**The band gap of BN (zinc blende) as a function of biaxial strain in the (001) plane, with a search for a target value**

I look for the biaxial strain in the (001) plane at which the band gap of BN (zinc blende) comes to 4.413 eV, within 0.030 eV, using PBE in SIESTA 5.4.2. My calculations cover -4.5, -3, -1.5 and 0 % and nothing else.

At 0 %, the first result is 4.558 eV. At the extreme setting used first, the computed value is too high. The remaining settings lie on a single side, and -1.5 % is taken next. It gives 4.392 eV. This result is within the tolerance, which ends the search after two runs.